## A crystal among crystals that contain oxygen with the target density

My goal was to find, among 8 crystals that contain oxygen, one whose density comes to 5.807 g/cm³ within 0.200 g/cm³. I ran MACE-MPA-0 calculations in MACE for one candidate at a time. Here are the candidates with their mean atomic mass, which I had beforehand:

| candidate | structure | mean atomic mass (u) |
|---|---|---|
| ScGa2BiO6 | R3 | 49 |
| LuTaO4 | P2_1 | 70 |
| HfTiV2O8 | P1 | 38 |
| Mg2TiO4 | spinel | 23 |
| SiO2 | I4_1/amd | 20 |
| LaScTa2O8 | Cm | 56 |
| Ti4Al2CO | P-3m1 | 34 |
| Hf3WO8 | Cmmm | 71 |

I chose with one rule in mind: for crystals that contain oxygen, earlier results show the mean atomic mass and the density mostly rise together, so a higher mean atomic mass points to a higher density.

1. I started with LuTaO4, whose density came out at 9.821 g/cm³.
2. That was too high. I tried HfTiV2O8 next, with a mean atomic mass of 38 u, which is lower, and found 5.748 g/cm³.

So this is the crystal I was looking for, and I stopped after two runs.